# The biaxial strain in the (110) plane at which InBN2 (P-4m2) attains a prescribed minimum direct gap

For InBN2 (P-4m2), the biaxial strain in the (110) plane is to be found at which the minimum direct gap equals 0.706 eV within 0.008 eV. To this end, a series of calculations is performed in VASP 6.6.1 with PBEsol. Runs were possible at -1, -0.5, 0, +0.5 and +1 % only, and the discussion below is confined to these settings.

The first calculation, at 0 %, gives 0.772 eV. The result is too high. Since one run alone does not indicate the direction in which to proceed, a further calculation follows at −0.5 %, which yields 0.785 eV. The previous step took the value further from the target. Reversing direction, a run at +1 % yields 0.644 eV. A linear estimate based on the last two runs places the target near +0.34 %. The closest setting that can be used is +0.5 %, and there the result is 0.707 eV. With this result, the target of 0.706 eV is met within the tolerance, and the search concludes after four runs.